This page records a search for the strain along [001] under uniaxial stress at which the minimum direct gap of Si3GeO8 (Pmmm) comes to 3.232 eV, with a tolerance of 0.007 eV. All runs use PBE in SIESTA. Any answer must be taken from the settings that can actually be run, which are -1.5, -1, -0.5 and 0 %.

At 0 %, the first value obtained is 3.141 eV. The first run used the setting at one end of the range, and its value came out too low. That leaves only the settings on one side, so −0.5 % is tried next. It gives 3.186 eV.

A straight line through the last two runs reaches the target at about −1.01 %. The nearest available setting is −1 %, which gives 3.233 eV. The result lies within the tolerance, which ends the search after three runs.